Using PBEsol in VASP, the effective electron mass is calculated candidate by candidate until one of the 12 crystals that contain phosphorus comes within 0.05 mₑ of 0.51 mₑ.

Listed below is the minimum direct gap of the candidates, as found in earlier calculations.

| candidate | minimum direct gap (eV) |
|---|---|
| InPS4 (I-4) | 2.414 |
| KInP2S7 (C2) | 2.083 |
| LiGePO4 (I-4) | 3.009 |
| AlIn3AsP3 (P3m1) | 0.573 |
| Al4Sb2AsP (Pmm2) | 0.558 |
| Ga3AsP2 (P3m1) | 1.187 |
| SnPN3 (Amm2) | 1.470 |
| AlGaSbP (R3m) | 0.404 |
| LaIn2PO6 (P-3m1) | 1.917 |
| FeP2 (Pnnm) | 0.663 |
| Al2Ga5As6P (R3m) | 0.792 |
| Al2In2AsP3 (Amm2) | 1.219 |

The choice of candidates follows a pattern seen in earlier results for crystals that contain phosphorus: a larger minimum direct gap mostly comes with a larger effective electron mass.

Starting with AlIn3AsP3, the calculation gives 0.07 mₑ.

That is too low, so a crystal with a larger minimum direct gap comes next: Al2Ga5As6P, with 0.792 eV. It gives 0.05 mₑ.

This does not fit the rule of thumb: the result for Al2Ga5As6P is further from the target, showing that minimum direct gap alone does not settle it. The search continues. Since the value is below the target, a candidate with a larger minimum direct gap is chosen: Ga3AsP2, at 1.187 eV. Its result is 0.09 mₑ.

The result falls short of the target. Moving to a larger minimum direct gap, the next candidate is SnPN3 (1.470 eV), which gives 0.51 mₑ.

The search ends here, since this crystal meets the target of 0.51 mₑ.